# Finding the biaxial strain in the (001) plane that gives AuBr (P4_2/ncm) a chosen band gap

The aim is to find the biaxial strain in the (001) plane that brings the band gap of AuBr (P4_2/ncm) to 3.025 eV within 0.010 eV. We calculate this with PBE0@PBE in GPAW. All crystal structures are relaxed beforehand with PBE+D3(BJ). We compute this quantity only at -1.6, -0.8, 0, +0.8 and +1.6 %.

We start at 0 % and obtain 3.156 eV.

A second run at -1.6 % gives 3.032 eV. It is needed because the first value is too high and one run does not show which way to move.

This run satisfies the tolerance and completes the search.